The target is an electronic permittivity of 2.73, within 0.20, among 13 crystals that contain silicon. We evaluate the candidates singly with PBEsol in VASP 6.6.1. Earlier calculations give the minimum direct gap of each candidate, as the table lists.

| candidate | structure | minimum direct gap (eV) |
|---|---|---|
| SnSiO4 | Pmmm | 1.714 |
| SiSn3O8 | R-3 | 1.358 |
| BaNa2SiS4 | I-42m | 2.852 |
| TiSiN2O | Cc | 2.498 |
| SiS2 | P3_221 | 2.440 |
| Si3CO8 | C2/m | 3.079 |
| SiSe2 | I-42d | 2.329 |
| Si5SnC6 | P31m | 2.296 |
| K2SiF6 | Fm-3m | 7.463 |
| MgSiN2 | R-3m | 5.145 |
| SiC3 | P-4m2 | 1.631 |
| SiGe6O8 | F-43m | 2.450 |
| HfSiO4 | I4_1md | 3.260 |

The search draws on earlier results for crystals that contain silicon, in which the electronic permittivity is mostly lower where the minimum direct gap is larger.

1. For SiC3, the first candidate, we obtain an electronic permittivity of 7.24.
2. The result exceeds the target. We therefore pick MgSiN2, whose minimum direct gap is larger at 5.145 eV, and obtain 5.14.
3. Since the value lies above the target, we choose a larger minimum direct gap and calculate K2SiF6 (7.463 eV), which gives 1.92.

The search rule, applied to the results so far, puts the minimum direct gap of the wanted crystal between 5.145 eV and 7.463 eV. No remaining candidate has a minimum direct gap in that window, so the screening stops here. The nearest value comes from K2SiF6, with 1.92.